We want to find the share of Se replaced by S at which BiSbTeSe2 (P2/m) has a lattice parameter c of 9.836 Å, give or take 0.010 Å. The runs use PBE+D3(BJ) in VASP. Only the settings 0, 25, 50, 75 and 100 % can be computed, and the search is restricted to these values.

The first run, at 100 %, gives 9.705 Å.

Since the first run, at the very edge of the range, fell short of the target, the search could only move one way. The run at 50 % followed and returned 9.836 Å.

This is within the tolerance, so the search ends here.